Using VASP with PBEsol, we search for the biaxial strain in the (0001) plane at which the density of states near the Fermi level of NiSe (NiAs type) comes to 0.602 states/eV per atom within 0.003 states/eV per atom. Runs are only possible at the following settings: -2, -1, 0, +1 and +2 %.

We start at 0 %, which gives 0.629 states/eV per atom. Since the result is too high and the direction is not yet known, a second run at -1 % is needed. It yields 0.609 states/eV per atom.

The last step went the right way but not far enough, so we continue to -2 %. It gives 0.601 states/eV per atom. This meets the tolerance, and the search ends here, having taken three runs in total.